The question for SiC (zinc blende) is at which shear strain ε_xy its shortest interatomic distance reaches 1.866 Å, within 0.001 Å. We answer it with LDA calculations in the unnamed plane-wave code. Keep in mind that the calculations can only be done at 0, +0.29, +0.57, +0.86, +1.14, +1.43 and +2 %.

Starting point: 0 %, which gives 1.875 Å. Too high at the very first setting, which was already at the edge of the range. So the search can only continue on one side, and +0.86 % is the next stop. It returns 1.868 Å.

From the last two runs, a linear estimate lands at about +1.11 %. The closest setting we can use is +1.14 %. Result: 1.866 Å. That result is within the tolerance, which wraps up the search after three runs.